For SiGe3 (P-4m2), I want to know at which strain along [100] under uniaxial stress the volume per atom equals 22.884 Å³ to within 0.020 Å³. I run GPAW 26.7.0 with PBE at a series of settings to find out. Runs are possible only at -1.5, -0.75, 0, +0.75 and +1.5 %, so the answer has to come from these settings.

I started at 0 %, which gives 22.983 Å³. The value so far was too high. Since stretching a crystal usually gives it more volume, I moved to −0.75 %, on the side this points to, and obtained 22.874 Å³. That is close enough to the target of 22.884 Å³, and the search ends here.